Which of 11 crystals of space group P2 has a density of 4.454 g/cm³, within 0.100 g/cm³? We calculate the density for one candidate at a time with SevenNet-0+D3(BJ) in SevenNet. We already know the mean atomic mass of each candidate. The values follow.

```
candidate  mean atomic mass (u)
SiSn3O8                      43
Ag2Si2O5                     39
ZrSiO4                       31
ZrTiCl8                      42
HfSiO4                       45
GePbCO6                      43
ZrHfI8                      128
Si3GeO8                      24
TiSiO4                       23
SiGeCO6                      23
TiSiCO6                      20
```

The choice follows a trend in earlier results for crystals of space group P2: where the mean atomic mass is higher, the density is mostly higher as well.

1. We start with ZrSiO4, which gives 2.983 g/cm³.
2. Since the value is too low, the next choice is HfSiO4, with a higher mean atomic mass of 45 u. The calculation returns 4.546 g/cm³.

This meets the target of 4.454 g/cm³, and the search stops after two runs.